# Finding the thickness of a film with (11-20) faces that gives AlGaSbP (P3m1) a chosen minimum direct gap

This section finds the thickness of a film with (11-20) faces at which AlGaSbP (P3m1) has a minimum direct gap of 0.4 eV, within 0.1 eV. The runs use PBEsol in SIESTA. The available runs are limited to 4.1, 8.2, 12.3 and 16.4 Å.

The first run, at 12.3 Å, gives 0.7 eV. The result is too high, but one run cannot show which way to move. A second run at 4.1 Å gives 1.7 eV.

The direction was wrong. The next run is therefore at 16.4 Å. It gives 0.4 eV. This is within the tolerance. The search ends here.